In this exercise we look for the biaxial strain in the (10-10) plane at which Al2O3 (R-3c) has a minimum direct gap of 6.015 eV, within 0.010 eV. The calculations are done with PBE in VASP 6.6.1. Runs are available only at -2.4, -1.6, -0.8 and 0 %, and no intermediate settings may be used.

Our first run is made at 0 %, and it gives 5.853 eV. The value from the first run, made at an extreme setting, is too low. Because no setting lies further out on that side, the search must turn toward the others, and the next run, with −1.6 %, gives 6.013 eV. This is within the tolerance of the target, so the search ends here.